Our task is to find the biaxial strain in the (100) plane for which the mean nearest-neighbour distance of Ba4ZrTiSn2O12 (I4/mmm) comes to 2.187 Å, allowing a deviation of 0.001 Å. The calculations are done with PET-OMAD-S+D3(BJ) in UPET. The available settings are -1, 0, +1 and +2 %. Any answer therefore has to be one of these values.

At -1 %, the starting point, the calculation yields 2.171 Å.

The result so far is too low. Since stretching a crystal usually moves its atoms apart, the next setting should lie on the side that corrects this, so we ran 0 %, which gave 2.183 Å.

The last step went the right way, but not far enough, so we go further, to +1 %. This gives 2.189 Å.

No available setting gives a result within the tolerance. The neighbouring settings 0 % and +1 % bracket the target of 2.187 Å, yet both miss it. Of the two, +1 % comes closest, at 2.189 Å. Interpolating linearly between them, we would expect the target near +0.7 %.